Searching among crystals of two elements for a target density

The search covers 12 crystals of two elements, of which one with a density of 8.9 g/cm³, to within 0.4 g/cm³, is required. Each candidate is calculated individually with LDA in VASP 6.6.1. For each candidate, the mean atomic mass is already available and is listed below.

```
candidate,mean atomic mass (u)
NaSc3 (Cu3Au type),39.46
CaS (I4/mmm),36.07
MoN2 (R3m),41.32
HfOs (CsCl type),184.36
LuBe (CsCl type),91.99
PdS (P4_2/m),69.24
Zn3Re (Cu3Au type),95.59
ZnO (P4_2/mnm),40.69
Sc3In (Cu3Au type),62.42
Pd3Sb (Fm-3m),110.25
YSi (Cmcm),58.50
InAs (Imm2),94.87
```

In earlier results for crystals of two elements, the mean atomic mass and the density mostly rise together, those with a higher mean atomic mass having a higher density. This serves as a guide to the choice. The search begins with PdS, whose density is calculated to be 7.0 g/cm³. To raise the result, the search moves to a higher mean atomic mass, selecting LuBe (91.99 u). The value obtained is 9.0 g/cm³. The result matches the target of 8.9 g/cm³, so this crystal is the one sought.